# Searching crystals that contain zirconium for a chosen longitudinal speed of sound

Here we have 10 crystals that contain zirconium. We want one whose longitudinal speed of sound is 5.20 km/s, give or take 0.10 km/s. The runs use PET-OMAD-S in UPET, one candidate at a time.

Earlier calculations give the mean nearest-neighbour distance of each candidate. The table below lists them.

| candidate | structure | mean nearest-neighbour distance (Å) |
|---|---|---|
| ZrNiSn | half-Heusler | 2.63 |
| ZrNb3CN3 | Amm2 | 2.17 |
| ZrHfTi2Si3Ge | Pm | 2.55 |
| Zr2HfN3 | P-3m1 | 2.25 |
| ZrAl2B6 | R-3m | 1.98 |
| ZrPd2Si2 | I4/mmm | 2.47 |
| ZrTiSi2 | P-6m2 | 2.53 |
| ZrTiC2 | P-6m2 | 1.99 |
| Lu3ZrP4 | Pm-3m | 2.69 |
| ZrTiWSi6 | P2 | 2.55 |

Earlier results for crystals that contain zirconium show a pattern. Those with a larger mean nearest-neighbour distance mostly have a lower longitudinal speed of sound. We use this to choose the next candidate. Our first choice is ZrAl2B6. The calculated longitudinal speed of sound is 9.54 km/s. The result is too high. A crystal with a larger mean nearest-neighbour distance should help. We choose Lu3ZrP4, at 2.69 Å, and get 4.35 km/s. Too low. We need a smaller mean nearest-neighbour distance, so we take ZrHfTi2Si3Ge (2.55 Å). It gives 6.14 km/s. Linear estimate puts the mean nearest-neighbour distance at about 2.62 Å, so ZrNiSn (2.63 Å) is next. It gives 5.23 km/s. It is within the tolerance, so the search ends with this crystal.